Selection among crystals of space group R-3m by volume per atom

Among 14 crystals of space group R-3m, we seek a crystal whose volume per atom equals 27.569 Å³ to within 0.700 Å³. Candidates are calculated one after the other with PBE, using VASP. The following table lists the candidates together with the mean atomic mass of each, already known.

| candidate | mean atomic mass (u) |
|---|---|
| Cs4V2Ga7 | 86.3 |
| TiNbN2 | 42.2 |
| Tb2Ni6PtSn4 | 103.1 |
| CaGa2As2 | 65.9 |
| HfCrC2 | 63.6 |
| Zn2TeSe | 84.3 |
| ScCoNi2 | 55.3 |
| Y4Zr3HfO14 | 46.9 |
| KBiS2 | 78.0 |
| RbCd4P3 | 78.5 |
| Ta2Nb2MoC5 | 70.4 |
| NaYS2 | 44.0 |
| Er2Cr15Ga2C3 | 58.6 |
| ZnSiN2 | 30.4 |

In earlier results for crystals of space group R-3m, the mean atomic mass and the volume per atom mostly rise together, a higher mean atomic mass corresponding to a larger volume per atom. This trend directs the search.

The search begins with CaGa2As2. Its volume per atom is 23.735 Å³. This is too low, so a crystal with a higher mean atomic mass is taken next: KBiS2, with a mean atomic mass of 78.0 u. It gives 27.872 Å³. This crystal is therefore the one sought, and the search ends.